Target: a density of 13.55 g/cm³ for Mo (bcc), within 0.30 g/cm³. To get there, the share of Mo replaced by Ta is changed and each run is calculated in UPET with PET-MAD-S 1.6. We can set up runs at 0, 25, 50, 75 and 100 % and at no other setting.

At 100 % the result is 16.58 g/cm³.

Too high on the first run, which already used an extreme setting. The remaining choices all lie on one side. Trying 50 %: 13.69 g/cm³. Close enough to 13.55 g/cm³. Stopped after two runs.